# Searching among crystals with the zinc-blende structure for a target volume per atom

We search 15 crystals with the zinc-blende structure for one whose volume per atom equals 13.115 Å³ within 0.800 Å³. Each candidate requires a calculation with PET-OMat-S, carried out in UPET 0.3.1.

The table below lists the candidates together with their mean atomic mass, which is already known.

| candidate | mean atomic mass (u) |
|---|---|
| TiN | 30.9 |
| BP | 20.9 |
| CdO | 64.2 |
| GaAs | 72.3 |
| NaS | 27.5 |
| AgI | 117.4 |
| BAs | 42.9 |
| WC | 97.9 |
| BeO | 12.5 |
| AlP | 29.0 |
| GeC | 42.3 |
| FeGe | 64.2 |
| GaN | 41.9 |
| ZnO | 40.7 |
| CuI | 95.2 |

For crystals with the zinc-blende structure, earlier results indicate that a higher mean atomic mass mostly goes with a larger volume per atom, and the choice of candidates is guided by this. The calculation for FeGe, the first candidate, yields 20.179 Å³. The result exceeds the target. The next candidate therefore has a lower mean atomic mass: ZnO (40.7 u), which gives 12.396 Å³. Since this is within the tolerance, this crystal is the one that was looked for.